# Screening silver-doped crystals for one particular substitution energy

The task is to find, among 16 silver-doped crystals, one with a substitution energy of 2.60 eV, give or take 0.20 eV. Each candidate is calculated in turn with PET-OMat-S in UPET.

Previous work has computed the distance to the site's neighbours for each candidate. The table collects these values.

| candidate | crystal structure | defect | mean distance to neighbours (Å) |
|---|---|---|---|
| MgCu3Se2S2 | P3m1 | Ag-doped, cell of 32 atoms | 2.484 |
| PtRu | R-3m | Ag-doped, +1% biaxial strain in the (0001) plane, cell of 32 atoms | 2.805 |
| LiMg7 | P-6m2 | Ag-doped, cell of 32 atoms | 3.117 |
| VPt3 | Cu3Au type | Ag-doped, cell of 32 atoms | 2.798 |
| Al3CuPt | P3m1 | Ag-doped, +2% biaxial strain in the (0001) plane, cell of 45 atoms | 2.741 |
| SnPb5Se6 | P2/m | Ag-doped, cell of 24 atoms | 2.973 |
| InN | wurtzite | Ag-doped, cell of 36 atoms | 2.265 |
| MgAuPd6 | P4/mmm | Ag-doped, cell of 32 atoms | 2.844 |
| CoNi2RuSi8 | Cmmm | Ag-doped, cell of 24 atoms | 2.536 |
| Ge3SnTe3Se | Pm | Ag-doped, cell of 32 atoms | 3.084 |
| Fe6PdPt | P4/mmm | Ag-doped, cell of 32 atoms | 2.662 |
| AlRu | CsCl type | Ag-doped, cell of 32 atoms | 2.704 |
| CdO | zinc blende | Ag-doped, cell of 32 atoms | 2.275 |
| MgZnO2 | P3m1 | Ag-doped, cell of 36 atoms | 2.264 |
| MnAl2FeRh4 | P4/mmm | Ag-doped, cell of 32 atoms | 2.664 |
| CuBC4N4 | P-43m | Ag-doped, cell of 40 atoms | 2.228 |

Among silver-doped crystals, a larger distance to the site's neighbours usually goes with a lower substitution energy. The search uses this as a guide. First up is Ag-doped Ge3SnTe3Se, with a result of 0.40 eV. That is too low, so the next candidate should have a smaller distance to the site's neighbours. The choice is Ag-doped AlRu, whose distance to the site's neighbours is 2.704 Å. It gives 0.36 eV. The result for Ag-doped AlRu moved away from the target, against the rule of thumb. So the distance to the site's neighbours is not all that counts. The search goes on. To bring the value up, the next candidate has a smaller distance to the site's neighbours: Ag-doped CdO (2.275 Å). The result is 2.84 eV. That is too high, so the next candidate should have a larger distance to the site's neighbours. The choice is Ag-doped MgCu3Se2S2, whose distance to the site's neighbours is 2.484 Å. It gives 2.95 eV. Against expectation, the result for Ag-doped MgCu3Se2S2 drifts away from the target. So the distance to the site's neighbours is only part of the picture. The search carries on. Since the result was above the target, I moved to Ag-doped CoNi2RuSi8, with a larger distance to the site's neighbours of 2.536 Å, and got 2.68 eV. That result is close enough to the target of 2.60 eV. The search ends with this crystal.